Using PBEsol in the unnamed code, we look for the biaxial strain in the plane normal to [001] at which the volume per atom of SrLi4P2 (R-3m) comes to 17.55 Å³, with a tolerance of 0.07 Å³. Our runs are limited to the settings -4.2, -1.72, 0 and +0.8 %.

We start at 0 % and obtain 17.32 Å³.

So far the result is too low. We know that stretching a crystal usually gives it more volume. This points to +0.8 %, which yields 17.56 Å³.

The result falls within the tolerance, so no further run is needed.